This search determines which of 13 crystals of space group Pm reaches a maximum zone-centre phonon frequency without LO shift of 141 cm⁻¹ within 20 cm⁻¹. The maximum zone-centre phonon frequency without LO shift is obtained with PET-OMAD-S in UPET, for one candidate per run. The mean atomic mass of each candidate is already known and is listed below.

| candidate | mean atomic mass (u) |
|---|---|
| Ti3NbSi3Ge | 49.2 |
| Pd3Pt5Si8 | 95.0 |
| SiGe5P8 | 45.6 |
| ZnCd3Se4 | 89.8 |
| Ga2In4AsP5 | 69.0 |
| In3Ag3SnSb | 113.6 |
| In4B2AsP5 | 59.2 |
| Si4GeSnP8 | 39.4 |
| RbLaAl2As2 | 71.4 |
| Hg6Sn2TeSe7 | 132.6 |
| Sn6Te2Se3S | 103.0 |
| ZnIn2SnN4 | 58.7 |
| YSc2AlN4 | 32.7 |

Selection rule, valid for crystals of space group Pm: a higher mean atomic mass mostly indicates a lower maximum zone-centre phonon frequency without LO shift, according to earlier results.

The first candidate is ZnIn2SnN4. Its maximum zone-centre phonon frequency without LO shift is 606 cm⁻¹. The value is too high. In3Ag3SnSb, with its higher mean atomic mass of 113.6 u, is calculated next and yields 155 cm⁻¹. This crystal meets the criterion, which concludes the search.